Finding the strain along [111] under uniaxial stress that gives CsHgBr3 (cubic perovskite) a target volume per atom

The target is a volume per atom of 34.49 Å³ for CsHgBr3 (cubic perovskite), within 0.01 Å³. We calculate with PBEsol in CP2K to locate the strain along [111] under uniaxial stress that gives it. Runs are available at -3, -2, -1 and 0 % and at no other setting.

The first run, at -3 %, gives 34.40 Å³.

It is known that stretching a crystal usually gives it more volume. As the present result is too low, the search continues with -2 % and finds 34.49 Å³.

This falls inside the tolerance, and no further run is needed.